Which of 11 crystals that contain zirconium has a formation energy of -0.6566 eV/atom, within 0.1000 eV/atom? We calculate the formation energy with PBEsol in VASP, one candidate at a time.

Earlier calculations give the mean nearest-neighbour distance of each candidate, as the following table lists.

| candidate | structure | mean nearest-neighbour distance (Å) |
|---|---|---|
| ZrMoO5 | Pmn2_1 | 1.8817 |
| ZrHfN2 | I4_1/amd | 2.2345 |
| ZrHfNb2W2 | Imm2 | 2.8482 |
| ZrP | P6_3/mmc | 2.5963 |
| ZrTaGe2 | Pmm2 | 2.7748 |
| ZrVTe3S5 | P1 | 2.4664 |
| ZrIr2 | cubic Laves | 2.7482 |
| Ce3ZrO8 | Pm-3m | 2.2612 |
| BaSrZrHfO6 | P4_2/mmc | 2.2358 |
| ZrTa2 | I4/mmm | 2.8439 |
| Ba4ZrHfPb2O12 | I4/mmm | 2.2650 |

Earlier results for crystals that contain zirconium guide the search. In these crystals, the formation energy is mostly higher when the mean nearest-neighbour distance is larger.

For ZrTa2, the first candidate, the calculated formation energy is 0.0873 eV/atom. Too high, so we pick a crystal with a smaller mean nearest-neighbour distance, namely ZrP at 2.5963 Å. It yields -1.4780 eV/atom. Joining the last two results by a straight line, we expect the target at a mean nearest-neighbour distance of about 2.7262 Å. ZrIr2, at 2.7482 Å, lies nearest and gives -0.6857 eV/atom. This crystal is therefore the one the search looks for.